Using PBE in VASP, we calculated the minimum direct gap of one candidate at a time, looking among 13 crystals that contain bismuth for a value of 0.539 eV within 0.080 eV. The table below listed the candidates with their mean atomic mass, which was known before the search began.

```
candidate        structure  mean atomic mass (u)
Au2BiAsO8               C2                  67.2
CaBi2O4                R3m                  74.6
Tl2BiSbTe4            C2/m                 156.2
Mn2BiBr              P-6m2                  99.7
VBi2SbO8               I-4                  59.9
Ba2TaBiO6             Amm2                  76.1
YNiBi         half-Heusler                 118.9
AgBiAsI               P3m1                 129.7
TlBiTe2               R-3m                 167.1
ScBiO3                Pmm2                  60.4
Cs2InBiBrCl5          I4mm                  84.7
AgBiO2                C2/c                  87.2
Bi2O3                 R-3c                  93.2
```

The choice was guided by earlier results for crystals that contain bismuth: among them, a higher mean atomic mass mostly came with a smaller minimum direct gap. We began with Au2BiAsO8 and obtained 1.127 eV. Since the last result was too high, a candidate with a higher mean atomic mass was taken. For Bi2O3 (93.2 u), 2.591 eV was obtained. The result for Bi2O3 moved away from the target, against the rule of thumb, so mean atomic mass was not all that counted. The search went on. Being too high, the result led to the choice of TlBiTe2, a crystal with a higher mean atomic mass of 167.1 u, which yielded 0.460 eV. This crystal met the target within the tolerance, and the search ended after three runs.